The question is which biaxial strain in the (0001) plane brings the volume per atom of Zn4TeSe2S (P3m1) to 23.65 Å³, within 0.04 Å³. Calculations with r2SCAN in GPAW answer it. Runs are possible only at 0, +0.8, +1.6 and +2.4 %.

The first run, at +2.4 %, gives 23.95 Å³.

So far the result is too high. Since stretching a crystal usually gives it more volume, the next setting is +1.6 %. It gave 23.68 Å³. This is close enough to 23.65 Å³. The search is complete.